**Shear strain between [001] and [010] as a control on the mean nearest-neighbour distance of TaNb5AsP5 (Cm)**

We ask at which shear strain between [001] and [010] the mean nearest-neighbour distance of TaNb5AsP5 (Cm) reaches 2.5122 Å, within 0.0009 Å, and answer this with PBEsol calculations in GPAW 26.7.0. It should be kept in mind that the calculations were restricted to 0, +0.75, +1.5 and +2.25 %.

We begin at +2.25 %, where the calculation yields 2.5053 Å.

With the extreme setting already giving too low a value, the search can only proceed in one direction. The next run therefore uses +1.5 %, and the value it gives is 2.5125 Å.

That result is close enough to the target, so no further runs are needed. In total the search took two runs.

An interpolation between the runs places the exact value of 2.5122 Å near +1.531 %.